For ZrSnSe4 (P-3m1), we search for the biaxial strain in the (0001) plane that brings the mean nearest-neighbour distance to 2.710 Å. A result within 0.002 Å counts as a match. The method is PBE+D3(BJ), and the program is VASP. The runs are limited to -2.4, -1.2, 0, +1.2 and +2.4 %.

The first run is at 0 %. It gives 2.706 Å. The value so far is too low. We know that stretching a crystal usually moves its atoms apart. So the next run used +2.4 %. It gave 2.728 Å.

The target falls between the runs at 0 % and +2.4 %. The next run is at +1.2 %, in between. It gives 2.717 Å. 0 % and +1.2 % are neighbouring settings. Their results enclose the target of 2.710 Å. Still, both miss the tolerance. The nearer result is for 0 %, at 2.706 Å. A straight line between them meets the target at about +0.4 %.